**Search over thickness of a film with (10-10) faces for a given work function of MoN (P6_3/mmc)**

For MoN (P6_3/mmc), the work function depends on the thickness of a film with (10-10) faces. Runs with PBEsol in Quantum ESPRESSO find the thickness of a film with (10-10) faces that gives 4.811 eV, within 0.010 eV. Calculations can be done at 4.9, 7.4, 9.8 and 12.3 Å and at no other setting.

Start at 4.9 Å. The run gives 4.567 eV. Run 1 was at an end of the available range. The value was too low. The search continues on the one remaining side. Setting 7.4 Å gives 4.812 eV. This is close enough. The search stops.